Here I look among 10 crystals that contain titanium for one with a density of 7.08 g/cm³ within 0.10 g/cm³, calculating each candidate in turn with MACE-MPA-0 in MACE. For every candidate the mean atomic mass is known beforehand:

| candidate | mean atomic mass (u) |
|---|---|
| HfTiNbWO8 (Pm) | 53 |
| Zr2HfTiO8 (C222) | 45 |
| ZrTiSi2Ge2 (C2) | 57 |
| LiTi2Te4 (spinel) | 88 |
| LiTi2O4 (spinel) | 24 |
| Ti5Al2C3 (R-3m) | 33 |
| SrTi2GeO6 (P4/mmm) | 35 |
| Hf2TiNbO8 (Cmm2) | 52 |
| Ti2Co3Pt3 (R-3m) | 107 |
| TiSnO3 (Imma) | 43 |

Among crystals that contain titanium, a higher mean atomic mass has mostly gone with a higher density in earlier results, and this guides my choice. First I calculate Ti2Co3Pt3: 12.97 g/cm³. To bring the value down I need a lower mean atomic mass, so I calculate HfTiNbWO8 (53 u) and find 7.20 g/cm³. The straight line through the last two results crosses the target at a mean atomic mass of about 52 u. I therefore calculate Hf2TiNbO8 (52 u), which gives 7.10 g/cm³. This crystal is the answer, and I need no further candidates.